To find a crystal among 10 crystals of space group Pm that contain sulfur whose density of states near the Fermi level equals 0.31 states/eV per atom within 0.01 states/eV per atom, we calculated the density of states near the Fermi level candidate by candidate using LDA in GPAW. Prior to these calculations, the crystal structures were relaxed with rev-vdW-DF2. As a guide to the search, the table below lists the mean atomic mass of each candidate, which is already known.

```
candidate   mean atomic mass (u)
VSnSe2S2                      65
Cd4Te2SeS                    102
ZrPtTe2S2                    101
TaMoS4                        68
CuGeSeS                       62
Cd2Sn2Se3S                    91
CdSnSeS                       86
MnGeSeS                       60
YVS6                          42
Pt2Se3S                      110
```

Among crystals of space group Pm that contain sulfur, earlier results indicate that a higher mean atomic mass is mostly accompanied by a lower density of states near the Fermi level. This relation was used to select the next candidate.

We began with CdSnSeS, for which the calculation yields 0.10 states/eV per atom.

As the value lies below the target, the search continued with MnGeSeS, which has a lower mean atomic mass of 60 u and gives 0.31 states/eV per atom.

Its value matches the target of 0.31 states/eV per atom within the tolerance, so this is the crystal that was sought.